Setting the density of MnFe2Ni6Pd3 (Pmm2) by variation of biaxial strain in the (001) plane

Target: density of MnFe2Ni6Pd3 (Pmm2) equal to 9.621 g/cm³, within 0.009 g/cm³. The biaxial strain in the (001) plane needed is found from PBEsol calculations in the unnamed code. Runs are possible only at the following settings: 0, +0.8, +1.6 and +2.4 %.

Run 1, at +0.8 %: 9.684 g/cm³. The value so far is too high. Since stretching a crystal usually lowers its density, the next setting was taken on the side this indicates: +2.4 %, which gave 9.561 g/cm³.

A straight line through the last two runs reaches the target at about +1.62 %. The nearest available setting, +1.6 %, gives 9.621 g/cm³. This falls within the tolerance, so no further settings were tried.

All runs are collected below in the order performed.

```
strain (%)  density (g/cm³)
0.8                   9.684
2.4                   9.561
1.6                   9.621
```